The aim is to identify which of 12 crystals of three elements has a maximum zone-centre phonon frequency without LO shift of 363.53 cm⁻¹, within 20.00 cm⁻¹. The maximum zone-centre phonon frequency without LO shift is calculated for one candidate at a time, using MACE-MPA-0 in MACE 0.3.16. Each candidate is listed below together with its mean atomic mass, which is already known.

\begin{tabular}{lrr}
\hline
candidate & structure & mean atomic mass (u) \\
\hline
Pt4SiGe3 & I4mm & 128.3 \\
CaCdO2 & P4/mmm & 46.1 \\
NaCu7O4 & C2/m & 44.3 \\
Zn2CuO3 & Cm & 40.4 \\
TaRuGe2 & Heusler & 106.8 \\
HgPbSe2 & P3m1 & 141.4 \\
Ru5Si2Ge & P2/m & 79.3 \\
La4P2Se3 & P-6m2 & 94.9 \\
Fe3Co2Pt & P4/mmm & 80.1 \\
FeBO3 & R-3c & 22.9 \\
Cu3SeO2 & P-6m2 & 50.3 \\
ZnCd4O5 & I4/m & 59.5 \\
\hline
\end{tabular}

The selection of candidates is guided by earlier results for crystals of three elements, in which a higher mean atomic mass mostly goes with a lower maximum zone-centre phonon frequency without LO shift.

1. For TaRuGe2, the first crystal considered, the calculation gives 163.68 cm⁻¹.
2. Since the result falls short of the target, the next candidate should have a lower mean atomic mass. Ru5Si2Ge, at 79.3 u, is selected and yields 355.81 cm⁻¹.

With this result the search is complete after two runs. The crystal matches 363.53 cm⁻¹ within the tolerance.